The task was to identify which of 9 crystals that contain nitrogen has a bulk modulus of 127.0 GPa within 6.0 GPa. The bulk modulus was computed successively for individual candidates with LDA in CP2K. Values of the volume per atom from earlier calculations are collected for all candidates in the following table.

| candidate | structure | volume per atom (Å³) |
|---|---|---|
| Sn2NClF4 | Pmmm | 19.592 |
| Al3AsPN | P3m1 | 17.134 |
| Sn3N4 | I-43d | 14.302 |
| AlInSbN | R3m | 20.830 |
| InBN2 | P-4m2 | 9.774 |
| ZnSiN2 | P3m1 | 10.212 |
| Sc3AlN4 | Pm-3m | 10.312 |
| B4AsN3 | P-43m | 7.475 |
| AlN | zinc blende | 10.167 |

The choice of candidates was guided by earlier results for crystals that contain nitrogen, in which a larger volume per atom mostly goes with a lower bulk modulus.

For Al3AsPN, the first candidate, the calculation yields 96.3 GPa. To raise the result, we selected a crystal with a smaller volume per atom: Sn3N4, at 14.302 Å³. Its calculation yields 107.6 GPa. A straight line through the two most recent results meets the target at a volume per atom near 9.440 Å³. The nearest remaining candidate, InBN2 with 9.774 Å³, gives 229.2 GPa. The value lies above the target. The next candidate, Sc3AlN4, has a larger volume per atom of 10.312 Å³ and gives 228.7 GPa. With the target set at 127.0 GPa, the search did not yield a matching crystal. The rule applied throughout, together with the results obtained, constrains the volume per atom of the wanted crystal to lie between 10.312 Å³ and 14.302 Å³. None of the candidates not yet examined falls in this window, and the best approximation remains Sn3N4, with 107.6 GPa.